Among 14 crystals that contain tungsten, which has a formation energy of -1.56 eV/atom? We accept a deviation of 0.09 eV/atom. The formation energy comes from LDA calculations in the unnamed plane-wave code, one candidate at a time. The table below shows the mean nearest-neighbour distance of each candidate, as found in earlier calculations.

| candidate | mean nearest-neighbour distance (Å) |
|---|---|
| Zn6WO8 (Fm-3m) | 2.06 |
| WMo3N4 (P3m1) | 2.13 |
| HfWCN (Pmn2_1) | 2.17 |
| Al10WMo (P312) | 2.71 |
| Nb2W (P-3m1) | 2.76 |
| AgW3 (P2/m) | 2.65 |
| WSiGe (I4mm) | 2.61 |
| CrAlWN3 (R32) | 2.04 |
| WMoO6 (P42_12) | 1.81 |
| TiWO4 (Cmmm) | 1.95 |
| WBi2O6 (Aea2) | 1.99 |
| TiW (Cmmm) | 2.68 |
| WSi2 (I4/mmm) | 2.58 |
| NbWCN (Pmn2_1) | 2.17 |

Among crystals that contain tungsten, those with a larger mean nearest-neighbour distance mostly have a higher formation energy, according to earlier results. The search follows this.

Starting with Al10WMo, we obtain -0.21 eV/atom. That is too high. So we take a crystal with a smaller mean nearest-neighbour distance: HfWCN, at 2.17 Å. It gives -0.77 eV/atom. The result exceeds the target, so a smaller mean nearest-neighbour distance is needed. TiWO4 has 1.95 Å and gives -2.80 eV/atom. With a straight line through the last two results, we expect the target near a mean nearest-neighbour distance of 2.08 Å. We take Zn6WO8 (2.06 Å) and get -1.53 eV/atom. The target was -1.56 eV/atom, and this crystal meets it. We stop after four runs.